At which share of In replaced by Ga does the lattice parameter a of InSe (single layer) come to 3.9474 Å, within 0.0100 Å? We answer this with calculations using PBEsol in VASP. We restrict the calculations to the settings 0, 16.7, 50, 83.3 and 100 %, since the setup admits no others.

We start at 50 % and obtain 3.8634 Å. This is too low, and one run does not show which way to go, so we make a second run at 0 %. It gives 3.9969 Å. The last two runs define a line that meets the target at roughly 19 %. We take the nearest setting, 16.7 %, and get 3.9539 Å. This lies within the tolerance, and the search ends after three runs.